Using PET-OMAD-S in UPET 0.3.1, we searched for the share of H replaced by I at which the transverse speed of sound of LiH (rock salt) equalled 1.82 km/s within 0.06 km/s. Runs could be carried out only at 0, 25, 75 and 100 %, so the search was restricted to these settings.

The search started with a run at 75 %, which gave 2.00 km/s. As the first value was too high and its trend unknown, a second run was made at 0 %, which gave 6.67 km/s. That step moved away from the target, so we turned to 100 %, on the other side, and obtained 1.86 km/s. The value was within the tolerance of the target, which ended the search.